# Finding the biaxial strain in the (10-10) plane that sets the volume per atom of Si (P6_3/mmc)

At which biaxial strain in the (10-10) plane does the volume per atom of Si (P6_3/mmc) reach 20.22 Å³, within 0.09 Å³? We answer this with PBE calculations in GPAW. We can only run the calculations at -3, -1.5, 0, +1.5 and +3 %.

A first calculation at -1.5 % returns 20.03 Å³. So far the result is too low. We know that stretching a crystal usually gives it more volume. This points to 0 %, which gives 20.50 Å³. We found no setting within the tolerance. The target of 20.22 Å³ lies between the values for -1.5 % and 0 %. Of these, -1.5 % is closer, at 20.03 Å³. Interpolating between the two gives roughly -0.9 %.